The aim is to identify, among 11 films with (001) faces, a crystal whose ionisation energy is 7.341 eV to within 0.200 eV. Candidates are calculated one after another with HSE06 using VASP 6.6.1. Prior to these calculations, all structures had been relaxed using PBEsol. The band gap of each candidate is known from earlier calculations and is listed below.

| candidate | crystal structure | film | band gap (eV) |
|---|---|---|---|
| HfWO4(001) | P2_1 | 10.3 Å | 0.198 |
| InI(001) | Cmcm | 11.7 Å | 1.978 |
| KCl(001) | rock salt | 6.2 Å | 6.151 |
| Ta2O5(001) | C2/c | 10.7 Å | 3.997 |
| KNa2I3(001) | – | 10 Å, Na at the surface | 4.494 |
| CuAgCl2(001) | – | 11 Å, Cu at the surface | 2.375 |
| Li4NF(001) | I4_1/a | 4.9 Å | 1.515 |
| CdS(001) | rock salt | 5.4 Å | 1.899 |
| CO2(001) | P4_12_12 | 5.6 Å | 7.512 |
| Ti2SeO3(001) | – | 9 Å, Se at the surface | 2.725 |
| PdRuSi2(001) | P2_1 | 4.7 Å | 0.554 |

In earlier results for films with (001) faces, the ionisation energy was mostly higher when the band gap was larger. This tendency is used to select among the candidates. The first candidate is KNa2I3(001), with an ionisation energy of 6.836 eV. This result is too low. A crystal with a larger band gap is therefore next. This is KCl(001), with a band gap of 6.151 eV. It gives 7.212 eV. This crystal is the one that was sought, and the search ends here.